**Finding a crystal with a given maximum zone-centre phonon frequency without LO shift among crystals of space group P3m1 that contain nitrogen**

Which of 11 crystals of space group P3m1 that contain nitrogen has a maximum zone-centre phonon frequency without LO shift of 751.70 cm⁻¹, within 6.00 cm⁻¹? Calculations in MACE with MACE-MPA-0 answer this, one candidate after another.

We already have the mean nearest-neighbour distance of each candidate from earlier calculations. The values are as follows.

| candidate | mean nearest-neighbour distance (Å) |
|---|---|
| HfCr2WN4 | 2.11 |
| HfRuN | 2.16 |
| NbVCN | 2.13 |
| Zr2HfCN2 | 2.29 |
| MgGePN | 2.04 |
| HfV5CN5 | 2.11 |
| Al2Mo2CN3 | 2.09 |
| ZrHf2Nb3N6 | 2.23 |
| Y2ScAl3N6 | 2.01 |
| TaCr4CN4 | 2.05 |
| ZrTaNb2N4 | 2.22 |

Earlier results for crystals of space group P3m1 that contain nitrogen show a pattern. Those with a larger mean nearest-neighbour distance mostly have a lower maximum zone-centre phonon frequency without LO shift. This guides our choice among them.

1. The first candidate is ZrHf2Nb3N6. Its maximum zone-centre phonon frequency without LO shift comes out at 489.78 cm⁻¹.
2. The value lies below the target. So the next candidate should have a smaller mean nearest-neighbour distance. We take MgGePN, whose mean nearest-neighbour distance is 2.04 Å. The result is 636.08 cm⁻¹.
3. The result is too low. The search moves to a smaller mean nearest-neighbour distance. The next candidate is Y2ScAl3N6, at 2.01 Å. It yields 751.84 cm⁻¹.

The value meets the target of 751.70 cm⁻¹. The search ends with this crystal.